## Adjustment of biaxial strain in the (11-20) plane to set the density of MgCdHgSe3 (P3m1)

The density of MgCdHgSe3 (P3m1) was to be brought to 5.583 g/cm³, within 0.009 g/cm³, by choice of the biaxial strain in the (11-20) plane. The runs used r2SCAN in VASP 6.6.1. Runs were possible only at the following settings: -1.6, -0.8, 0, +0.8 and +1.6 %.

The search began at 0 %, which gave 5.630 g/cm³.

The next setting, +1.6 %, was chosen on the side indicated by the fact that stretching a crystal usually lowers its density, as the value so far was too high. It gave 5.538 g/cm³.

From the last two runs, a linear estimate pointed to about +0.82 %. At +0.8 %, the nearest setting available, the result was 5.584 g/cm³.

With this the target was reached within the tolerance. The search took three runs in total.